Using SevenNet with SevenNet-0, candidates among 8 crystals that contain phosphorus are calculated one by one until one has a density of 4.352 g/cm³, within 0.100 g/cm³. Known mean atomic masses of the candidates:

| candidate | mean atomic mass (u) |
|---|---|
| Ti2Ta2PN3 (I4/mmm) | 66 |
| AlGaInP3 (P3m1) | 51 |
| Be4SiGe3As4P4 (Cm) | 44 |
| Cs2PNO6 (Pm) | 41 |
| In5AsP2N2 (I-4m2) | 74 |
| YP (rock salt) | 60 |
| Li3P (P6/mmm) | 13 |
| GaInAsP (P3m1) | 73 |

Choice of candidate uses a trend from earlier results: among crystals that contain phosphorus, those with a higher mean atomic mass mostly have a higher density. First candidate: AlGaInP3, with a density of 3.727 g/cm³. The result is below target. Next comes YP, whose mean atomic mass is higher at 60 u, and it gives 4.347 g/cm³. Match found. The search ends with this crystal.